Problem: at which biaxial strain in its plane does the band gap of GaSe (single layer) reach 3.25 eV, within 0.03 eV? We answer this with calculations using HSE06@PBE in GPAW. The crystal structures were relaxed beforehand with PBEsol. The allowed settings are -2, -1, 0, +1 and +2 %, and no others.

Start with a run at 0 %. This gives 3.02 eV.

We are below the target. To find the direction, we make a second run at +2 %. It yields 2.51 eV.

The linear estimate is -0.9 %. Of the available settings, -1 % is nearest. It yields 3.20 eV.

The direction is correct. The step was too small, so we try -2 %. This gives 3.27 eV.

That completes the search. The answer is -2 %, with a value of 3.27 eV, after four runs.

If we interpolate between the runs, the exact value 3.25 eV lies at roughly -1.71 %.

All runs from this exercise are collected in the following table. The order is the order of calculation.

| strain (%) | band gap (eV) |
|---|---|
| 0 | 3.02 |
| 2 | 2.51 |
| -1 | 3.20 |
| -2 | 3.27 |